### Finding the right mean nearest-neighbour distance among crystals of three elements

Here we search 14 crystals of three elements for a mean nearest-neighbour distance of 3.561 Å. The tolerance is 0.050 Å. We calculate one candidate after the other with MACE-MPA-0 in MACE.

We do not need to calculate the mean atomic mass. It is known for all candidates:

| candidate | mean atomic mass (u) |
|---|---|
| LaYO3 (R-3c) | 55.2 |
| CuAg2Sn3 (P6_3/mmc) | 105.9 |
| Li7AgO4 (R-3m) | 18.4 |
| ZrV2N3 (Immm) | 39.2 |
| ZrVS4 (Pc) | 45.1 |
| ZnSeO4 (Pnma) | 34.7 |
| ZnSiTe3 (R3c) | 95.3 |
| Mn3AlIr4 (Im-3m) | 120.1 |
| In6As5P (P3m1) | 91.2 |
| RbKAu2 (Heusler) | 129.6 |
| HfTaNi6 (P-6m2) | 88.9 |
| NiSi2P3 (Imm2) | 34.6 |
| HgPb2Se3 (P-3m1) | 142.0 |
| V3InN4 (Pm-3m) | 40.5 |

Earlier results for crystals of three elements link the two properties: a higher mean atomic mass mostly comes with a larger mean nearest-neighbour distance. This holds for crystals of three elements, and we use it to guide the choice.

First up is Li7AgO4, with a mean nearest-neighbour distance of 1.862 Å.

We are below the target. So we look for a higher mean atomic mass. RbKAu2, at 129.6 u, gives 3.554 Å.

This is the crystal we were looking for.